For NaBr (rock salt), which pressure brings the band gap to 4.285 eV, give or take 0.030 eV? We find out by running PBEsol in Quantum ESPRESSO. In this set of calculations, runs are possible at 0, 2, 4 and 6 GPa and nowhere in between.

Starting at 0 GPa, we obtain 4.055 eV. We started at the edge of the range and landed too low. From here the search can only go one way, so we try 4 GPa. This gives 4.483 eV.

Going by a straight line through the two latest runs, the target sits at about 2.1 GPa. We run at 2 GPa and obtain 4.288 eV. That meets the target, so we stop after three runs.